Out of 11 crystals that contain indium, the goal is one with a bulk modulus of 70.4 GPa, within 5.0 GPa. Candidates are calculated one after another with PET-OMat-S in UPET. From earlier calculations we already know the mean nearest-neighbour distance of each candidate:

| candidate | mean nearest-neighbour distance (Å) |
|---|---|
| In5BN6 (P31m) | 1.926 |
| InCu6Sn (Fm-3m) | 2.731 |
| Y3AlIn2N6 (P31m) | 2.090 |
| In4SbAsP2 (P-4m2) | 2.650 |
| Al5In2N7 (I-4m2) | 1.953 |
| Mn3In2Re3C2 (Pmmm) | 2.189 |
| AlGa6In5Sb9As3 (Cm) | 2.652 |
| InNi2BiSb2 (R3m) | 2.703 |
| Sc3GaInN5 (Cm) | 2.213 |
| MnAlInNi (P4mm) | 2.582 |
| In2S3 (R-3c) | 2.594 |

Among crystals that contain indium, a larger mean nearest-neighbour distance has mostly gone together with a lower bulk modulus in earlier results, and we can use that to pick candidates.

First up is Sc3GaInN5, with a bulk modulus of 183.2 GPa. The result is above the target, so I moved to a crystal with a larger mean nearest-neighbour distance, namely InNi2BiSb2 (2.703 Å). That gives 70.8 GPa. So this crystal is the one, found after two runs.